**Finding the strain along [11-20] under uniaxial stress that gives AlAs (wurtzite) a chosen band gap**

We want to know at which strain along [11-20] under uniaxial stress the band gap of AlAs (wurtzite) comes to 1.494 eV, allowing a deviation of 0.020 eV. Calculations with PBE in FLEUR MaX-R8.1 give the answer. For the structure relaxation, PBEsol was used, which is not the method behind the values shown here. The runs can only be made at the following settings: -3.6, -2.4, -1.2 and 0 %.

We start at 0 %. This gives 1.709 eV. The first run used a setting at one end of the range, and its value came out too high. Only settings on one side remain, so the next run uses -2.4 %. It gives 1.504 eV. This is within the tolerance, so the search ends after two runs.